At which biaxial strain in the (001) plane does the volume per atom of TlAgI2 (I4/mcm) come to 32.24 Å³, within 0.03 Å³? Calculations with PBEsol in VASP 6.6.1 answer this. Runs are available only at the following settings: -1, -0.5, 0, +0.5 and +1 %.

At 0 %, the starting point, the result is 31.88 Å³. Going to +0.5 % is the natural next step, because the value is too low and stretching a crystal usually gives it more volume. The run at +0.5 % gives 32.05 Å³.

A linear estimate from the last two runs points to about +1.06 %. The run is made at +1 %, the nearest available setting, and yields 32.22 Å³. The result lies within the tolerance, and the search is finished.